The task is to find the biaxial strain in the (0001) plane that brings the in-plane stress of Ga2O3 (R-3c) to 3.1 GPa, within 0.4 GPa. Each run is a calculation with PBE in VASP. Only the settings -1, -0.5, +0.5 and +1 % are available for the calculations.

We begin at -1 %. The result is -4.4 GPa. The value so far is too low. We know that more stretching needs more tensile stress. This tells us which side to search. The next setting is +0.5 %, and it gives 2.1 GPa.

That step was in the right direction, but too short. The next run is at +1 %. It yields 4.2 GPa. No available setting meets the tolerance. The target 3.1 GPa falls between the results for +0.5 % and +1 %, which are neighbours. We report +0.5 % as the closest, giving 2.1 GPa. Linear interpolation puts the target near +0.74 %.